Among 15 crystals of three elements, we look for a transverse speed of sound of 2.244 km/s. Anything within 0.090 km/s will do. The transverse speed of sound comes from LDA calculations in SIESTA, done for one candidate after another.

Below is the known mean atomic mass of each candidate.

| candidate | structure | mean atomic mass (u) |
|---|---|---|
| Al2AsP | P-4m2 | 40 |
| TaFeSb | half-Heusler | 120 |
| In2BiP | P-4m2 | 117 |
| Li3TaS4 | P-43m | 41 |
| ZnSnAs2 | P-4m2 | 83 |
| MgSiN2 | I-42d | 20 |
| Na4H3Cl | Pm-3m | 16 |
| CsCd4P3 | R-3m | 84 |
| Cd3Te2Se | Imm2 | 112 |
| GaInN2 | P3m1 | 53 |
| Mg3CdTe4 | P-43m | 87 |
| Hf2CoPd | Heusler | 131 |
| ScInO3 | R3c | 42 |
| Ti3Pb2S2 | R-3m | 89 |
| Al2NiRh | P4/mmm | 54 |

Among crystals of three elements, a higher mean atomic mass mostly goes with a lower transverse speed of sound. This guides our choice.

We start with ZnSnAs2. The result is 2.401 km/s.

Too high, so the next pick has a higher mean atomic mass. That is Ti3Pb2S2, at 89 u, and it comes out at 2.256 km/s.

So this is the crystal that matches the target of 2.244 km/s. The search ends.